Target lattice thermal conductivity at 300 K of C (diamond) and the biaxial strain in the (001) plane that yields it

The aim is to find the biaxial strain in the (001) plane that brings the lattice thermal conductivity at 300 K of C (diamond) to 2669 W/(m K), within 30 W/(m K). We answer this with PBEsol in GPAW. The available settings are limited to -1.6, -0.8, 0, +0.8 and +1.6 %.

Our starting point is +1.6 %, with a result of 2055 W/(m K). Since the first run starts from the edge of the range and gives too low a value, the search can only move one way. The run with 0 % follows and gives 2344 W/(m K). A straight line through the last two runs reaches the target at about -1.80 %. The nearest available setting is -1.6 %, which gives 2666 W/(m K). The search therefore ends after three runs, since the result falls within the tolerance.